Calculations with r2SCAN in the unnamed code were run on one candidate at a time to find which of 11 crystals that contain zinc had an elastic constant C13 of 38 GPa, within 4 GPa. The following values of formation energy, one per candidate, came from earlier calculations.

```
candidate	formation energy (eV/atom)
ZnO (P4_2/mnm)	-1.6003
ScZnAlO4 (R3m)	-3.0119
ZnBeTeSe (P3m1)	-0.6686
MgZn2O3 (P3m1)	-2.0434
Zn3TeS2 (P3m1)	-0.7787
MgZnHgTe3 (P3m1)	-0.5840
Mg2ZnCdO4 (P3m1)	-2.1003
ZnAlSbSe (R3m)	-0.5277
MgZnO2 (P3m1)	-2.2473
Zn2Hg2SeS3 (P3m1)	-0.5456
Zn2AlAgTe4 (I-42m)	-0.4970
```

Candidates were picked using a trend seen in earlier results for crystals that contain zinc, where those with a higher formation energy mostly showed a lower elastic constant C13.

The first calculation, for MgZnO2, gave 102 GPa. Since the last result exceeded the target, ZnBeTeSe was tried next, as its formation energy of -0.6686 eV/atom was higher. It gave 29 GPa. The last two results, joined by a straight line, suggested a formation energy of about -0.8632 eV/atom. The next run was therefore for Zn3TeS2, at -0.7787 eV/atom, and gave 37 GPa. The tolerance was met with this crystal, and the search ended.